I now ask what share of Ge replaced by C brings the lattice parameter a of Si5Ge6Sn (Pm) to 6.823 Å, allowing a tolerance of 0.040 Å. To find out, I carried out a series of r2SCAN calculations in VASP. Calculations are available only at the following settings: 0, 16.7, 66.7, 83.3 and 100 %.

I started the search at 83.3 %, where the value comes out as 5.771 Å. As the value is too low and its dependence on the setting is not yet known, I made a second run at 66.7 %. It gives 6.368 Å. The last step went in the right direction but not far enough, so I moved further, to 16.7 %. This gives 6.706 Å. The direction was right, the distance too small. Going on to 0 %, I find 6.911 Å. Since the results for 0 % and 16.7 % enclose the target of 6.823 Å and no setting lies between these two, the search cannot go further, although neither result is within the tolerance. A linear estimate puts the target at about 7 %. The best available setting is 0 %, with 6.911 Å.